We vary the shear strain between [110] and [001] for BaSrCu2S2F2 (P4mm). The goal is a mean nearest-neighbour distance of 2.4213 Å, within 0.0006 Å. The calculations use PBEsol in the unnamed code. Only a fixed set of settings is available. These are 0, +1.2, +2.4 and +3.6 %.

At 0 %, the first run gives 2.4291 Å. The first run used the setting at one end of the range, and its result was too high. Only settings on one side of it are left. The next run uses +1.2 %. It gives 2.4251 Å.

Draw a straight line through the last two results. It meets the target near +2.3 %. The closest setting we can use is +2.4 %, which gives 2.4210 Å. The tolerance is met. The search took three runs in total.

The following table summarizes each run from the steps above. Rows appear in the order of the calculations.

```
strain (%)  mean nearest-neighbour distance (Å)
0                                        2.4291
1.2                                      2.4251
2.4                                      2.4210
```